# Searching point defects in crystals that contain arsenic for a target change in volume per atom

Using PBE in VASP 6.6.1, the change in volume per atom is calculated candidate by candidate until one of the 12 point defects in crystals that contain arsenic comes within 0.200 % of -0.846 %.

Earlier calculations give the distance to the site's neighbours for every candidate, as listed here.

```
candidate   crystal structure                                        defect  mean distance to neighbours (Å)
AlIn5As4P2                 Pm                    Te-doped, cell of 24 atoms                            2.889
AlGaInAs3                P3m1                    Mg-doped, cell of 24 atoms                            2.577
In5AsP4                 I-4m2                                        10% Cd                            2.587
Ga8AsP7                 F-43m                                      14.3% Si                            2.395
GaInSbAs                  R3m                                        25% Te                            2.913
AlInSbAs                  R3m                                      14.3% Se                            2.861
LaNi2As2               P4/nmm                                      12.5% Si                            2.352
Al2Ga2AsN3               P3m1                    Zn-doped, cell of 32 atoms                            2.081
Li2Mg3As2S             P4/mmm                     I-doped, cell of 32 atoms                            2.912
Ga5Sb2As2P               Imm2                                        10% Pb                            2.885
InAs                    I-4m2  25% S, −1% biaxial strain in the (001) plane                            2.681
K2NiAs2                  C2/c                    Cu-doped, cell of 30 atoms                            2.490
```

The choice of candidates follows a pattern seen in earlier results for point defects in crystals that contain arsenic: a larger distance to the site's neighbours mostly comes with a larger change in volume per atom.

A first calculation for LaNi2As2 with 12.5% Si yields a change in volume per atom of -0.447 %. With the result too high, Zn-doped Al2Ga2AsN3 follows, having a smaller distance to the site's neighbours of 2.081 Å. It gives -0.802 %. This is the crystal that was looked for, so the search ends here.